Using GPAW with HSE06@PBE, we vary the thickness of a hydrogen-capped film with (10-10) faces for SiC (wurtzite) until its electron affinity comes to 2.064 eV, within 0.030 eV. Structures used here come from earlier relaxations with PBE. Only the settings 5.4, 10.7, 16.1 and 21.4 Å can be computed, and the search is restricted to them.

The first run, at 10.7 Å, gives 1.794 eV.
Too low, but a single run does not tell us the direction. At 21.4 Å the result is 2.078 eV.
This is within the tolerance, so the search stops here.